### Setting biaxial strain in the (010) plane to reach a chosen mean nearest-neighbour distance in NbMoO4 (C2/m)

This brief records a search for the biaxial strain in the (010) plane that brings the mean nearest-neighbour distance of NbMoO4 (C2/m) to 1.953 Å, to within 0.002 Å, using r2SCAN as implemented in VASP 6.6.1. The runs were restricted to -2.4, -1.2, 0, +1.2 and +2.4 %, and no other settings can be evaluated.

At -1.2 %, the initial calculation yields 1.964 Å. At this stage the result is too high. It is known that stretching a crystal usually moves its atoms apart. The search therefore moves to -2.4 %, where the value is 1.954 Å. With this result inside the tolerance, the search stops.